Search for the share of Zn replaced by Mg that gives ZnSiN2 (Pna2_1) a target band gap

At which share of Zn replaced by Mg does ZnSiN2 (Pna2_1) have a band gap of 3.487 eV? A deviation of up to 0.030 eV is accepted. The search uses PBEsol calculations run in Quantum ESPRESSO 7.5. Runs are possible only at the following settings: 0, 25, 50, 75 and 100 %.

A first run at 0 % gives 3.400 eV. Step one took the extreme setting. The value came out too low. This leaves settings on a single side. 50 % is chosen next. The result is 3.500 eV. The tolerance is met. The search concludes with two runs in total.